We determine the biaxial strain in the (001) plane at which LiTiPbH6 (F-43m) has a volume per atom of 11.310 Å³. The tolerance is 0.030 Å³. Calculations use PBE as implemented in the unnamed plane-wave code. Calculations are available only at -2, -1, 0, +1 and +2 %.

Our first run uses 0 % and returns 11.610 Å³. The current result is too high. It is known that stretching a crystal usually gives it more volume. This points to −1 %, which yields 11.457 Å³. Fitting a straight line to the last two points gives roughly −2.0 %. The nearest setting we can use is −2 %. It returns 11.305 Å³. With this result inside the tolerance, the search stops.

The table below gives every run in chronological order.

| strain (%) | volume per atom (Å³) |
|---|---|
| 0 | 11.610 |
| −1 | 11.457 |
| −2 | 11.305 |